At which biaxial strain in the (001) plane does NbMnAlCo (F-43m) have a volume per atom of 13.041 Å³, within 0.010 Å³? We answer this question with PW91 calculations in VASP. Our runs are limited to the settings -1.5, -1, -0.5 and 0 %.

We begin with a run at −1.5 %, which gives 12.887 Å³.
The current value is too low, and stretching a crystal usually gives it more volume. The next setting is therefore −0.5 %. It returns 13.043 Å³.
The search stops here, with two runs in total, because this value matches 13.041 Å³ closely enough.
An interpolation between the runs gives about −0.513 % as the setting for exactly 13.041 Å³.